# Going through films that contain scandium to match an ionisation energy

Here we have 9 films that contain scandium, and we want the one whose ionisation energy is 3.4 eV, give or take 0.1 eV. The ionisation energy of each candidate gets calculated with PBEsol in VASP 6.6.1, one after the other. Here is the band gap for every candidate, taken from earlier calculations:

```
candidate	crystal structure	film	band gap (eV)
YSc2InN4(100)	I4/mmm	11.6 Å	0.895
YScO3(11-20)	R3c	8.3 Å	3.627
Y2ScInN4(11-20)	R-3m	6.7 Å	1.012
ScAl3N4(11-20)	P3m1	8.0 Å	2.537
Sc3InN4(110)	P4/mmm	11.3 Å	0.816
ScGaHgO4(11-20)	R3m	8.3 Å	1.466
Y2ScAlO6(11-20)	P-6m2	5.3 Å	2.962
ScGa2InO6(10-10)	P-3m1	11.5 Å	1.866
YSc4N5(110)	C2/m	9.1 Å	0.548
```

So for films that contain scandium, earlier results say the band gap and the ionisation energy mostly rise together. A larger band gap tends to mean a higher ionisation energy, and we pick on that basis.

The first candidate is ScGaHgO4(11-20), and it gives 6.1 eV.

The value is too high. A crystal with a smaller band gap is taken next, YSc4N5(110) (0.548 eV), and gives 3.5 eV.

So this is the crystal we were looking for.